## Finding a crystal with a target minimum direct gap among crystals of space group R3c

The question is which of 13 crystals of space group R3c has a minimum direct gap of 4.770 eV, within 0.200 eV. The minimum direct gap was calculated for one candidate at a time, with HSE06@PBE in GPAW. The geometries used here come from an earlier relaxation with PBE.

Below, the candidates are listed with their mean atomic mass, known in advance.

| candidate | mean atomic mass (u) |
|---|---|
| LiNbSe3 | 67.4 |
| AlGaO3 | 28.9 |
| HfZnO3 | 58.4 |
| MgZrO3 | 32.7 |
| AlInS3 | 47.6 |
| LiNbS3 | 39.2 |
| ZnSnO3 | 46.4 |
| NaNbO3 | 32.8 |
| LiNbO3 | 29.6 |
| AlGaS3 | 38.6 |
| LiSbS3 | 45.0 |
| AlBiO3 | 56.8 |
| ZnGeO3 | 37.2 |

The choice of the next candidate is guided by earlier results for crystals of space group R3c, in which a higher mean atomic mass mostly coincided with a smaller minimum direct gap. For the first candidate, LiNbO3, the minimum direct gap comes out as 5.500 eV. That is too high, so the next candidate should have a higher mean atomic mass: NaNbO3, at 32.8 u. It gave 4.708 eV. With this result, the crystal sought has been found, after two runs.